The task is to find the biaxial strain in the (001) plane at which the density of TiTaW6 (Pmmm) reaches 17.613 g/cm³, to within 0.020 g/cm³. Calculations with PBEsol in GPAW are used to answer it. Only the settings -0.8, 0, +0.8 and +1.6 % are available for calculation.

We began at 0 %, which gives 17.459 g/cm³. It is known that stretching a crystal usually lowers its density. As the present value is too low, the next run uses −0.8 %, which returns 17.607 g/cm³. The value falls within tolerance, which concludes the search after two runs.